## Determination of the pressure at which ZrO2 (P4_2/nmc) attains a given entropy at 298 K

The question to be answered is at which pressure the entropy at 298 K of ZrO2 (P4_2/nmc) reaches 15.89 J/(K·mol of atoms), within 0.10 J/(K·mol of atoms). It is answered by calculations with PBEsol in VASP. The settings at which a calculation may be performed are restricted to 0, 5, 10, 15 and 20 GPa.

The first run, at 0 GPa, gives 18.30 J/(K·mol of atoms). The value from the first run, made at a limiting setting, is too high. The search is thus confined to one side, and 10 GPa is tried next, giving 16.60 J/(K·mol of atoms).

A straight line through the last two runs reaches the target at about 14.2 GPa. The nearest available setting is 15 GPa, which gives 15.94 J/(K·mol of atoms). The required value, 15.89 J/(K·mol of atoms), is reproduced within the tolerance, and the search is concluded.